At which strain along [0001] under uniaxial stress does the minimum direct gap of YAlO3 (R32) reach 4.16 eV, within 0.02 eV? We answer this with PBEsol calculations in VASP 6.6.1. The search is limited to -3, -2, -1 and 0 %. Runs at other settings are not possible.

Starting at 0 % yields 4.26 eV. After a first run at the end of the range that came out too high, only one direction is left. −1 % gives 4.15 eV. So −1 % is the answer, with 4.15 eV. That took two runs.